### Locating the target Debye temperature in a screen of crystals that contain zinc

This report tracks a search among 14 crystals that contain zinc for a Debye temperature of 270.85 K within 7.00 K, using PET-OMat-S in UPET 0.3.1, one candidate per run. Earlier calculations give the following mean nearest-neighbour distance for the candidates:

| candidate | mean nearest-neighbour distance (Å) |
|---|---|
| TiMnZnPb (Pmm2) | 2.7225 |
| Na4Zn3HgAs4 (I-42m) | 2.7703 |
| Zn5SeS4 (R3m) | 2.3690 |
| Zn4Be2Te2Se3S (Cm) | 2.3745 |
| Zn3Ag3Sn2 (Pmm2) | 2.8271 |
| ZnPbSeS (R3m) | 2.5078 |
| ZnCuS2 (P-4m2) | 2.2932 |
| ZnPt (P4/mmm) | 2.6896 |
| ZnIn2S4 (Ama2) | 2.4271 |
| ZnCdHgS3 (Cm) | 2.4355 |
| MgZn3Se4 (Cm) | 2.4953 |
| ZnFe2Se4 (spinel) | 2.4291 |
| Mg3ZnSe4 (Pm-3m) | 2.7402 |
| CaZn2CdO4 (Amm2) | 2.0574 |

The choice is guided by earlier results for crystals that contain zinc: there, a larger mean nearest-neighbour distance mostly means a lower Debye temperature.

Run 1, ZnIn2S4: 244.01 K. The value falls short, so we choose a smaller mean nearest-neighbour distance. ZnCuS2, with 2.2932 Å, gives 274.72 K. This crystal fits the target within tolerance, so the search stops here.